Runs with PBE in the unnamed code are made on 14 cadmium vacancies in crystals that contain selenium, one candidate at a time, to find one with a defect formation energy of 2.78 eV to within 0.03 eV.

From earlier work, the maximum shift of a host atom of each candidate is as follows.

```
candidate	crystal structure	defect	max. shift of a host atom (Å)
Zn3Cd2PbSe6	Cm	Cd vacancy (site 1 of 2), cell of 35 atoms	0.55
ZnCd3Se2S2	Cm	Cd vacancy (next to 2 S and 2 Se), cell of 31 atoms	0.20
Cd4SeS3	Pmm2	Cd vacancy (next to 4 S), cell of 31 atoms	0.08
Cd2Hg2Te3Se	R3m	Cd vacancy (next to 4 Te), cell of 31 atoms	0.30
ZnCd3Se3S	R3m	Cd vacancy, cell of 31 atoms	0.20
Zn3Cd3TeSe3S2	P31m	Cd vacancy, cell of 35 atoms	0.41
ZnCdTeSe	R3m	Cd vacancy, cell of 27 atoms	0.19
ZnCd5Se6	R3	Cd vacancy (site 3 of 3), cell of 23 atoms	0.27
Cd4Hg2Se5S	Cm	Cd vacancy (site 1 of 4), cell of 35 atoms	0.25
CdHgSeS	P3m1	Cd vacancy, cell of 35 atoms	0.23
Cd3Te2Se	P3m1	Cd vacancy (next to 3 Se and 1 Te), cell of 23 atoms	0.24
Cd6TeSe2S3	Cm	Cd vacancy (site 6 of 6), cell of 35 atoms	0.17
Cd5Se4S	Imm2	Cd vacancy (next to 4 Se), cell of 29 atoms	0.22
MgCdSeS	P3m1	Cd vacancy, cell of 35 atoms	0.26
```

Among cadmium vacancies in crystals that contain selenium, a larger maximum shift of a host atom has mostly gone with a lower defect formation energy in earlier results. The search uses this as a guide.

A first run on the Cd vacancy in Cd6TeSe2S3 returns a defect formation energy of 3.37 eV. Too high. Moving to a larger maximum shift of a host atom, we try the Cd vacancy in Cd2Hg2Te3Se (0.30 Å), which gives 2.31 eV. Linear estimate from the last two results: a maximum shift of a host atom of about 0.24 Å. The closest remaining candidate is the Cd vacancy in Cd3Te2Se, at 0.24 Å, which gives 2.80 eV. This is the crystal we were looking for, so the search stops here.